Volume per atom of Rh (fcc) as a function of pressure

The volume per atom of Rh (fcc) was to be brought to 13.84 Å³, within 0.02 Å³, by choice of the pressure. The runs used r2SCAN in GPAW. No runs were possible between or beyond the listed settings, which were 0, 2.5, 5, 7.5 and 10 GPa.

The search began at 0 GPa, which gave 13.95 Å³.

So far the value had been too high. It is known that pressure lowers the volume per atom. On that basis 2.5 GPa was chosen next, and it gave 13.83 Å³.

This was within the tolerance, and the search ended after two runs.